The strain along [001] under uniaxial stress is sought at which the minimum direct gap of Cs2MgH2F2 (I4/mmm) comes to 3.683 eV (tolerance 0.009 eV). Method: PBEsol in VASP. The available settings are -3, -1.5, 0, +1.5 and +3 %, and no others.

A first run at +1.5 % yields 3.577 eV.

Too low, so a probe at +3 % follows and gives 3.537 eV.

The last two runs, joined by a straight line, point to about -2.5 %. At -3 %, the closest available, the result is 3.709 eV.

A linear estimate puts the target at about -2.1 %, so -1.5 % is next and gives 3.664 eV.

No setting meets the tolerance. -3 % and -1.5 % are neighbours whose results bracket 3.683 eV, and the closer one is -1.5 % (3.664 eV). Linear interpolation puts the target near -2.1 %.